# The band gap of crystals of four elements and selection of a candidate with the target value

Among 11 crystals of four elements, the one with a band gap of 4.352 eV, within 0.200 eV, was sought. The band gap was calculated for one candidate at a time at the HSEsol level with VASP. The atomic positions and cell parameters had been optimized with PBEsol before these calculations were performed.

The candidates are listed below together with their known mean atomic mass.

| candidate | mean atomic mass (u) |
|---|---|
| Zn4CdSe4S (Imm2) | 72.2 |
| CuAsPI (Pmm2) | 74.1 |
| KLaTi2O6 (Amm2) | 37.0 |
| GaIn2Sb2P (P3m1) | 95.6 |
| LiTlIBr (R3m) | 104.5 |
| ScAl2GaN4 (P-42m) | 28.1 |
| Zr3HfPt4Ge4 (P-43m) | 126.9 |
| GaSbTe2S (R3m) | 95.7 |
| ZnAlInO4 (R3m) | 38.7 |
| YAgSO (Pmm2) | 61.2 |
| BaSnB2O6 (R-3) | 37.4 |

Earlier results for crystals of four elements show that those with a higher mean atomic mass mostly have a smaller band gap. This trend was used to guide the choice of candidates.

1. For ZnAlInO4, the first candidate, the band gap was calculated as 3.535 eV.
2. A crystal with a lower mean atomic mass was required, since the result was too low. For ScAl2GaN4, with 28.1 u, the calculation yielded 4.288 eV.

This crystal matches the target of 4.352 eV within the tolerance and was accordingly taken as the result of the search.